# On the biaxial strain in the (0001) plane required for a prescribed band gap of GaIn3Se4 (P3m1)

Calculations with PBE+D3(BJ) in VASP 6.6.1 are used to find the biaxial strain in the (0001) plane at which the band gap of GaIn3Se4 (P3m1) is 0.681 eV, within 0.030 eV. The set of settings at which runs are possible is limited to -2, -1, 0 and +1 %.

Starting at 0 %, the calculation returns 0.323 eV. The value falls short of the target. Since one run does not indicate the direction of change, a second calculation is made at -1 %. It gives 0.504 eV.

A straight line through the last two runs reaches the target at about -2.0 %. The nearest available setting, -2 %, gives 0.691 eV. This value meets the target of 0.681 eV within the tolerance, and no further run is needed.